Finding the thickness of a hydrogen-capped film with (11-20) faces that gives Si (P6_3/mmc) a set electron affinity

Goal: an electron affinity of 3.279 eV ± 0.040 eV for Si (P6_3/mmc), by varying the thickness of a hydrogen-capped film with (11-20) faces. Calculations: PBEsol, GPAW. Only the settings 3.8, 5.7, 7.7 and 9.6 Å are available for runs.

First, at 5.7 Å, the result is 3.106 eV.
Too low, and one run shows no direction, so a second run follows at 9.6 Å: 3.497 eV.
The target lies between the results at 5.7 Å and 9.6 Å, so 7.7 Å comes next and gives 3.297 eV.
This matches 3.279 eV within the tolerance. The search ends after three runs.